### Finding the pressure that gives WMoO6 (P4mm) the wanted lattice parameter a

At what pressure does WMoO6 (P4mm) reach a lattice parameter a of 5.262 Å, within 0.003 Å? To find out, I run calculations with PBEsol in GPAW. For reference, the settings that can be run are 0, 3, 6 and 9 GPa. Values in between cannot be computed directly.

The first run, at 0 GPa, gives 5.284 Å.

So far the result is too high. It is known that pressure usually shortens the lattice parameters. That points to 3 GPa as the next setting, and it gives 5.263 Å. With this result inside the tolerance, the search is complete after two runs.